Target maximum atomic spin moment among crystals of space group Fm-3m that contain oxygen

Among 10 crystals of space group Fm-3m that contain oxygen, one with a maximum atomic spin moment of 0.7 μB, within 0.1 μB, was sought. Each candidate was calculated in turn with WC in FLEUR. Relaxation of the structures had been done with PBE, ahead of the calculations listed here.

For each candidate the density of states near the Fermi level was known from earlier calculations, as listed in the following table.

| candidate | DOS within 0.2 eV of the Fermi level (states/eV per atom) |
|---|---|
| Ba2LaIrO6 | 0.392 |
| NaNdZr2O6 | 1.770 |
| Ba2TaRuO6 | 0.364 |
| CoPb2TeO6 | 0.650 |
| Ba2ZnOsO6 | 0.482 |
| Ba2CdOsO6 | 0.503 |
| Sr2MgReO6 | 0.390 |
| Sr2OsGeO6 | 0.423 |
| Sr2ZnReO6 | 0.424 |
| Ba2CaOsO6 | 0.509 |

The choice was guided by earlier results for crystals of space group Fm-3m that contain oxygen, in which a higher density of states near the Fermi level mostly went with a larger maximum atomic spin moment.

The search began with NaNdZr2O6, which gave 3.2 μB. Too high, so the search moved to a lower density of states near the Fermi level, choosing CoPb2TeO6 at 0.650 states/eV per atom. It gave 2.5 μB. This was too high, so a crystal with a lower density of states near the Fermi level came next: Ba2TaRuO6, whose density of states near the Fermi level was 0.364 states/eV per atom. It gave 0.7 μB. This one fell within the tolerance and was taken as the result of the search for 0.7 μB.